This brief looks for the biaxial strain in the (10-10) plane at which AlGaSbP (R3m) has a maximum zone-centre phonon frequency without LO shift of 379 cm⁻¹, to within 2 cm⁻¹. The calculations use PET-OMat-S and are run with UPET 0.3.1. For reference, the available settings are -3, -1.5, 0, +1.5 and +3 %, and no others.

At −3 %, the first calculation yields 390 cm⁻¹.

A value above the target at the outermost setting leaves settings on one side only. The next, −1.5 %, yields 378 cm⁻¹. This falls within the tolerance, so the search is complete.